Screening of crystals that contain carbon for a target minimum direct gap

To identify a crystal with a minimum direct gap of 1.41 eV (tolerance 0.20 eV) among 13 crystals that contain carbon, r2SCAN calculations were run in VASP for one candidate at a time. Previously calculated values of the mean nearest-neighbour distance for the candidates are summarised below.

```
candidate     structure  mean nearest-neighbour distance (Å)
Si5PbC6            P31m                                 1.91
YScC3N6              Cm                                 1.41
Ti3Si5C8            P-4                                 1.92
Al4CSN2           I-42m                                 1.97
Ca2Sc2As2C        P-6m2                                 2.60
Na2CO3             C2/m                                 1.66
GeC                R-3m                                 1.79
Li2CO3         P6_3/mmc                                 1.61
SnC3              P-4m2                                 1.81
CdSe3C             R-3c                                 2.05
SiC         zinc blende                                 1.89
CO2            P4_12_12                                 1.37
MgCd2C3N6          C2/m                                 1.50
```

Earlier results for crystals that contain carbon showed that those with a larger mean nearest-neighbour distance mostly had a smaller minimum direct gap. This guided the choice of candidates.

For Ca2Sc2As2C, the first crystal calculated, the result was 0.20 eV.

The value was below the target. A crystal with a smaller mean nearest-neighbour distance, Al4CSN2 at 1.97 Å, was calculated next and yielded 1.41 eV.

At 1.41 eV, the value for Al4CSN2 satisfied the target.